### Locating a prescribed band gap among crystals of space group P3m1

A search was undertaken among 8 crystals of space group P3m1 for a band gap of 1.45 eV, within 0.02 eV. Candidates are treated individually, with HSE06@PBE in GPAW 26.7.0. Before the present calculations, PBEsol had been used to relax the crystal structures.

The known values of mean atomic mass for the candidates are collected in the table below.

| candidate | mean atomic mass (u) |
|---|---|
| MgZnGe2O4 | 37.37 |
| AlGaIn4P6 | 61.82 |
| Zn3CdO4 | 46.57 |
| Cd6Te5Se | 115.95 |
| MgZn2Se3 | 65.33 |
| ZnCd2SeS2 | 72.22 |
| ZnCdHgS3 | 79.09 |
| Hf2Si3C5 | 50.13 |

The choice among the candidates draws on earlier results for crystals of space group P3m1, in which those with a higher mean atomic mass mostly have a smaller band gap.

The first candidate is Zn3CdO4, whose band gap comes out as 1.73 eV. The result lies above the target. Accordingly, AlGaIn4P6 was selected, whose mean atomic mass of 61.82 u is higher. Its calculation yielded 1.44 eV. The result matches the target of 1.45 eV, so this is the crystal that was looked for.